**Finding the pressure that gives CaCuO2 (P4/mmm) a chosen c-axis Drude plasma energy**

We want to find the pressure at which CaCuO2 (P4/mmm) has a c-axis Drude plasma energy of 0.835 eV, give or take 0.010 eV. To get there we run PBEsol calculations in VASP 6.6.1. Keep in mind that runs are possible only at 0, 5, 10 and 20 GPa, and at no other setting.

The first run is at 0 GPa, and it gives 0.605 eV. Since the first run sat at one end of the range and its value was already too low, there is only one direction left to go. So we move to 5 GPa, which gives 0.666 eV.

Putting a straight line through the last two results puts the target at roughly 18.9 GPa. The closest setting is 20 GPa, and there we get 0.841 eV. Close enough, so no further runs are needed.